### Screening lutetium-doped crystals by change in volume per atom

This memo tracks a search through 8 lutetium-doped crystals for a change in volume per atom of −0.8 %, within 0.1 %. Each candidate is run separately with PBEsol in CP2K 2026.2. The distance to the site's neighbours for each candidate is already known from earlier calculations:

\begin{tabular}{lrrr}
\hline
candidate & crystal structure & defect & mean distance to neighbours (Å) \\
\hline
CdS & wurtzite & Lu-doped, cell of 36 atoms & 2.5471 \\
ScZrAgSe4 & Imma & Lu-doped, cell of 28 atoms & 2.7822 \\
ZnSnP2 & I-42d & Lu-doped, cell of 40 atoms & 2.6213 \\
TiO2 & I4\_1/amd & Lu-doped, cell of 30 atoms & 2.1412 \\
PbTe & rock salt & Lu-doped, cell of 32 atoms & 3.0837 \\
Pt & fcc & Lu-doped, cell of 36 atoms & 2.7938 \\
LaY3Se4 & Pm-3m & Lu-doped, cell of 32 atoms & 2.7725 \\
InP & zinc blende & Lu-doped, cell of 32 atoms & 2.6243 \\
\hline
\end{tabular}

The choice is guided by earlier results for lutetium-doped crystals, where a larger distance to the site's neighbours usually came with a smaller change in volume per atom. The first candidate is Lu-doped ScZrAgSe4, and its change in volume per atom comes out at 0.9 %. Too high. Next is Lu-doped PbTe, whose distance to the site's neighbours is larger at 3.0837 Å, and it gives −0.8 %. So this is the one, and the search ends here.